The biaxial strain in the (001) plane that gives Al2AsP (P-4m2) a chosen mean nearest-neighbour distance

The task is to find a biaxial strain in the (001) plane for Al2AsP (P-4m2). At that biaxial strain in the (001) plane, the mean nearest-neighbour distance should be 2.380 Å, within 0.002 Å. Calculations with GFN1-xTB in tblite answer this. The settings at which a calculation may be performed are restricted to -2.4, -1.2, 0, +1.2 and +2.4 %.

The first result is 2.392 Å. It comes from the run at 0 %. So far the result was too high. It is known that stretching a crystal usually moves its atoms apart. That pointed to -2.4 % as the next setting. The run gave 2.375 Å. A straight line through the last two runs reaches the target at about -1.7 %. The nearest available setting is -1.2 %. It gives 2.383 Å. Between -2.4 % and -1.2 % there is no other setting. The target, 2.380 Å, falls between their results. Neither is close enough. The best result is 2.383 Å, from -1.2 %. Interpolating linearly gives an estimate of about -1.7 %.